**Thickness of a film with (11-20) faces as a control on the ionisation energy of SnPbSe2 (R-3m)**

For SnPbSe2 (R-3m), the question is which thickness of a film with (11-20) faces yields an ionisation energy of 4.651 eV within 0.020 eV. Calculations with HSE06, carried out in the unnamed code, provide the answer. Structural relaxation had been carried out beforehand with r2SCAN, and these structures were used without change. Calculations are available only at the following settings: 4.3, 8.7, 13 and 17.3 Å.

The first run, at 4.3 Å, gives 5.026 eV.
Starting from an end setting, the search obtained a value above the target, so only settings on the opposite side remain under consideration. Of these, 13 Å is taken next and gives 4.732 eV.
The direction was correct, though the step was not large enough. At 17.3 Å, further on, the value is 4.661 eV.
This meets the target of 4.651 eV within the tolerance, which concludes the search after three runs.